At what share of Al replaced by Sc does the formation energy of YAl3O6 (R3) reach -3.4894 eV/atom, to within 0.0200 eV/atom? We answer this with calculations using LDA in the unnamed code. The choice is restricted to 0, 33.3, 66.7 and 100 %, since these are the only settings at which a run can be made.

The first run, at 33.3 %, gives -3.5483 eV/atom. The value is too low, but from one run we cannot tell the direction. So we try 100 %, which gives -3.8847 eV/atom. The result moved the wrong way, so the next run is at 0 %, in the opposite direction. It gives -3.4783 eV/atom. This meets the tolerance, and no further runs are needed.

For reference, every run from the steps above is collected in the following table, in the order in which it was made.

```
share replaced (%)	formation energy (eV/atom)
33.3	-3.5483
100	-3.8847
0	-3.4783
```